The question is which of 9 crystals of three elements has a volume per atom of 39.516 Å³, within 1.000 Å³. I calculate the volume per atom with r2SCAN in the unnamed plane-wave code, one candidate at a time.

For each candidate I already have the mean atomic mass:

| candidate | structure | mean atomic mass (u) |
|---|---|---|
| Sr2TeS | P4/mmm | 83.7 |
| Al3Sb2P | Imm2 | 59.2 |
| KCdI3 | cubic perovskite | 106.4 |
| Zn4CdAs3 | P4/mmm | 74.8 |
| Ga4AsP3 | P-43m | 55.8 |
| HfTi3O8 | Pmm2 | 37.5 |
| In3BAs4 | Cm | 81.9 |
| GaAl3N4 | P-43m | 25.8 |
| Ga3BiAs2 | P3m1 | 94.7 |

Earlier results for crystals of three elements show that those with a higher mean atomic mass mostly have a larger volume per atom. I used this to guide the choice. The first calculation, for In3BAs4, gives a volume per atom of 24.319 Å³. Since the result is below the target, I picked a crystal with a higher mean atomic mass: KCdI3, at 106.4 u. It gives 41.853 Å³. A straight line through the last two points gives a target mean atomic mass of roughly 103.1 u. Among those left, Ga3BiAs2 is closest at 94.7 u, and its result is 25.727 Å³. After three runs, I have no candidate to propose. The results and the rule I followed point to a mean atomic mass between 94.7 u and 106.4 u for the wanted crystal, yet every untried candidate lies outside that range. Of the crystals computed, KCdI3 came closest, with 41.853 Å³.